The aim is the biaxial strain in the (001) plane giving Si4GeSnO12 (C2) a volume per atom of 14.78 Å³, within 0.05 Å³, found by PET-OMat-S calculations in UPET. The runs are restricted to -2, -1, 0, +1 and +2 %.

At +1 % the result is 14.50 Å³. The result is too low, and because stretching a crystal usually gives it more volume, the correction points toward +2 %. The run there gives 14.78 Å³. The search ends at +2 %, where the value of 14.78 Å³ meets the target.